Screening point defects in crystals that contain carbon for a crystal with a given change in volume per atom

We want to find, among 11 point defects in crystals that contain carbon, one whose change in volume per atom is 4.599 % to within 0.200 %. Each candidate is calculated in turn with r2SCAN in VASP.

For each candidate the distance to the site's neighbours is already known from earlier calculations. These values are collected below.

<table>
<tr><th>candidate</th><th>crystal structure</th><th>defect</th><th>mean distance to neighbours (Å)</th></tr>
<tr><td>HfNbWC3</td><td>P3m1</td><td>16.7% N</td><td>2.29</td></tr>
<tr><td>Ti3SiC2</td><td>P6_3/mmc</td><td>8.33% N</td><td>2.13</td></tr>
<tr><td>TaNbC</td><td>Cm</td><td>16.7% P</td><td>2.37</td></tr>
<tr><td>Ti3NbC4</td><td>R-3m</td><td>25% P</td><td>2.57</td></tr>
<tr><td>WC</td><td>WC type</td><td>P-doped, cell of 36 atoms</td><td>2.31</td></tr>
<tr><td>MoSi4C5</td><td>P3m1</td><td>5% N</td><td>1.99</td></tr>
<tr><td>Si2Ge3Sn2C</td><td>Pmm2</td><td>12.5% Ga</td><td>2.16</td></tr>
<tr><td>FeCO3</td><td>R-3c</td><td>12.5% B</td><td>1.38</td></tr>
<tr><td>Si4Ge3C</td><td>P-43m</td><td>25% Al</td><td>2.05</td></tr>
<tr><td>TaNb2CN2</td><td>P3m1</td><td>B-doped, cell of 24 atoms</td><td>2.25</td></tr>
<tr><td>Si4SnC5</td><td>P3m1</td><td>Bi-doped, cell of 40 atoms</td><td>2.24</td></tr>
</table>

Earlier results help here. Among point defects in crystals that contain carbon, those whose distance to the site's neighbours is larger mostly have a change in volume per atom that is larger, and this guides the choice. The search opens with HfNbWC3 with 16.7% N, whose change in volume per atom is −0.256 %. The value lies below the target, so the next candidate should have a larger distance to the site's neighbours. We choose Ti3NbC4 with 25% P (2.57 Å) and obtain 11.947 %. The last two results, taken along a straight line, point to a distance to the site's neighbours of about 2.40 Å. Among those left, TaNbC with 16.7% P with 2.37 Å is nearest, and it gives 4.680 %. The result agrees with 4.599 % within the tolerance, so this is the crystal that was sought.